**Selecting a crystal by effective electron mass from crystals that contain oxygen**

Of 9 crystals that contain oxygen, one is sought whose effective electron mass comes to 0.21 mₑ, within 0.02 mₑ. Each candidate is calculated in turn with LDA in GPAW 26.7.0. All structures come from an earlier relaxation with PBEsol.

Earlier calculations give the minimum direct gap of each candidate:

| candidate | minimum direct gap (eV) |
|---|---|
| Hf3SnO8 (I-42m) | 3.72 |
| LiTaO3 (R3c) | 3.68 |
| Sr2ZrSnO6 (I4/m) | 4.04 |
| KAlSiO4 (P31c) | 4.39 |
| SnSb2O6 (P-31m) | 1.45 |
| AlGaIn2O6 (Cm) | 1.51 |
| SrGa2O4 (Cc) | 2.95 |
| YAlO3 (cubic perovskite) | 3.38 |
| CaHfAl2O6 (Imm2) | 4.07 |

For crystals that contain oxygen, earlier results link a larger minimum direct gap to a larger effective electron mass in most cases. The choice of the next candidate follows this trend.

First comes SrGa2O4. Its effective electron mass is 0.35 mₑ.

To lower the result, a crystal with a smaller minimum direct gap is taken: AlGaIn2O6 (1.51 eV). Its result is 0.22 mₑ.

This crystal meets the target of 0.21 mₑ within the tolerance and is the one that was looked for.